Among 11 crystals that contain tungsten, a crystal with a mean nearest-neighbour distance of 2.17 Å (tolerance 0.02 Å) is sought. Each candidate is calculated separately with PET-OMat-S in UPET. The mean atomic mass of each candidate is already known and is listed below.

| candidate | structure | mean atomic mass (u) |
|---|---|---|
| WMoSi4 | P4/mmm | 65 |
| WMo5N6 | C2/m | 62 |
| TiWSi2O8 | Pmm2 | 35 |
| VW2Si3Ge3 | I4mm | 80 |
| CuPtW2 | Pmm2 | 157 |
| NbW2Si6 | C222 | 70 |
| ZrW | Cmmm | 138 |
| VWGe4 | Pmc2_1 | 88 |
| TaWC2 | P4/mmm | 97 |
| HfNb2WSi4 | Pm | 83 |
| W3P2C | R32 | 104 |

For crystals that contain tungsten, earlier results indicate that mean atomic mass and mean nearest-neighbour distance mostly rise together: a higher mean atomic mass goes with a larger mean nearest-neighbour distance. This relation is used to select candidates.

1. For ZrW, the first crystal calculated, the mean nearest-neighbour distance comes out as 2.88 Å.
2. The value is too high. WMo5N6, with its lower mean atomic mass of 62 u, is calculated next and yields 2.17 Å.

This crystal meets the criterion, which concludes the search.